Searching films that contain zirconium for a target density of states near the Fermi level

Which of 13 films that contain zirconium has a density of states near the Fermi level of 1.2 states/eV per atom, within 0.1 states/eV per atom? Candidates are calculated one at a time with PBEsol in VASP.

Mean nearest-neighbour distances for each candidate, from earlier calculations:

```
candidate         crystal structure                     film  mean nearest-neighbour distance (Å)
ZrHfTi2N4(100)               I4/mmm                    4.4 Å                                 2.11
Sc3Zr2B10(11-20)                  –   8 Å, Zr at the surface                                 1.98
ZrTiN2(11-20)                 P-6m2                    6.1 Å                                 2.04
Zr5Pt2Ru3(110)                    –  11 Å, Pt at the surface                                 2.77
ZrN(10-10)                NiAs type                    8.2 Å                                 2.22
ZrHfNbN3(110)                  I4mm                    8.9 Å                                 2.17
ZrHfAu(001)                       –  12 Å, Zr at the surface                                 2.91
ZrNi(010)                      Cmcm                   19.7 Å                                 2.61
ZrRuP(10-10)                  P-62m                   16.7 Å                                 2.51
ZrTiC2(010)                    Pmmn                    9.6 Å                                 2.00
Zr2Ta3(0001)                   R-3m                    9.8 Å                                 2.72
ZrSi2(110)                     Cmcm                    7.1 Å                                 2.51
BaLu2Zr(11-20)                P-6m2                    6.9 Å                                 3.20
```

For films that contain zirconium, past results show a larger mean nearest-neighbour distance usually together with a higher density of states near the Fermi level. Candidates are picked accordingly. For Zr5Pt2Ru3(110), the first candidate, the calculated density of states near the Fermi level is 0.4 states/eV per atom. Too low. Next is BaLu2Zr(11-20), which has a larger mean nearest-neighbour distance (3.20 Å), giving 1.4 states/eV per atom. Above target, so the next pick is ZrHfAu(001), whose mean nearest-neighbour distance, 2.91 Å, is smaller. Result: 1.1 states/eV per atom. This is the crystal we were looking for, so the search stops here.